In this example we search for a value of the pressure. At that value, the volume per atom of SrSe (rock salt) should be 30.79 Å³, give or take 0.20 Å³. We use r2SCAN in VASP 6.6.1 for every run. Keep in mind that only a few settings are available. They are 0, 2, 4 and 8 GPa.

We begin at 4 GPa. The first run gives 28.67 Å³. The current value is too low. Here the physics helps, since pressure lowers the volume per atom. The next setting is therefore 0 GPa. It gives 30.92 Å³. This is within the tolerance. So the search stops here. The runs also allow an interpolation. It puts the setting for exactly 30.79 Å³ at about 0.23 GPa.